# Setting the mean nearest-neighbour distance of CoRuSi4 (P4/mmm) by adjusting the pressure

The question here is at which pressure the mean nearest-neighbour distance of CoRuSi4 (P4/mmm) reaches 2.338 Å, to within 0.004 Å. We answer it with PET-OMat-S calculations in UPET 0.3.1. The runs are restricted to 0, 4, 8, 12 and 16 GPa. No other settings can be used.

At 0 GPa, the first value obtained is 2.349 Å. The value so far is too high. Since pressure usually brings the atoms closer together, the next run moves to 4 GPa, which gives 2.330 Å. None of the available settings is within the tolerance. The target, 2.338 Å, falls between the results for 0 GPa and 4 GPa, and these two are neighbours. Of the two, 4 GPa is closer, with 2.330 Å. Drawing a straight line between the two results gives about 2.3 GPa for the target.